### Finding a target maximum zone-centre phonon frequency without LO shift among crystals of the Cu3Au type

The goal is to find, among 13 crystals of the Cu3Au type, one with a maximum zone-centre phonon frequency without LO shift of 108.43 cm⁻¹ ± 5.00 cm⁻¹. Each candidate is calculated with PBE in Quantum ESPRESSO 7.5.

Known values of volume per atom from earlier calculations are collected here for all candidates.

```
candidate	volume per atom (Å³)
ZnPt3	15.163
FePt3	14.969
NbRu3	14.739
NiPt3	14.530
Cu3Pt	12.896
FePd3	14.730
LaPb3	30.878
FeNi3	11.149
ZnAu3	17.125
LiPt3	14.536
NiW3	14.845
InPt3	16.594
Zn3Mo	14.350
```

The choice of candidate follows a trend seen in earlier results for crystals of the Cu3Au type: a larger volume per atom mostly comes with a lower maximum zone-centre phonon frequency without LO shift. The search begins with NbRu3, whose maximum zone-centre phonon frequency without LO shift is 196.48 cm⁻¹. Above the target, so the search turns to a larger volume per atom. ZnAu3, at 17.125 Å³, yields 137.92 cm⁻¹. Too high. The next candidate, LaPb3, has a larger volume per atom of 30.878 Å³ and gives 110.74 cm⁻¹. This crystal matches the target of 108.43 cm⁻¹, and the search ends after three runs.